The minimum direct gap of Ge4PbO9 (C2) is to be brought to 4.35 eV, within 0.01 eV, by adjusting the strain along [100] under uniaxial stress. Each run is an r2SCAN calculation in VASP. The settings open to calculation are restricted to 0, +1.2, +2.4 and +3.6 %.

The search begins at 0 %, which gives 4.46 eV.

At the extreme setting used first, the value was too high. This leaves only the settings on one side to be tried. The run at +2.4 % gives 4.41 eV.

Since the last step helped but fell short, the setting is taken further, to +3.6 %, where the result is 4.35 eV.

That result lies within the tolerance, and the search is complete.

Table of runs, in order of execution:

| strain (%) | minimum direct gap (eV) |
|---|---|
| 0 | 4.46 |
| 2.4 | 4.41 |
| 3.6 | 4.35 |